We sought which of 13 crystals that contain tungsten has a formation energy of -0.8014 eV/atom, within 0.0300 eV/atom, calculating the formation energy one candidate at a time with PBE+D3(BJ) in GPAW 26.7.0. From earlier calculations, the volume per atom is available for all candidates. These values are listed below.

```
candidate	volume per atom (Å³)
W3MoTe4Se4 (Cm)	21.949
WMo2Se3S3 (Cm)	18.546
NbW2MoSe8 (P3m1)	20.063
WMoSe2S2 (Pm)	18.563
WMoSe4 (C2/m)	19.747
W2Mo2Te3Se5 (P3m1)	21.266
WMoS4 (P-3m1)	17.328
NbWSn2S8 (Cm)	20.429
W2Se3S (P3m1)	19.177
W3MoSe8 (Cmcm)	19.778
VWS4 (P-3m1)	16.959
W4Te7Se (Pm)	23.985
W3MoSe8 (Pm)	20.274
```

Since earlier results for crystals that contain tungsten show that a larger volume per atom mostly goes with a higher formation energy, the candidates are chosen with this in mind. We began with NbW2MoSe8, whose formation energy comes out as -0.6583 eV/atom. Being too high, this led us to a candidate with a smaller volume per atom, namely WMoSe2S2 (18.563 Å³), for which the calculation gives -0.8029 eV/atom. The search therefore ends with this crystal, which is the one that was sought.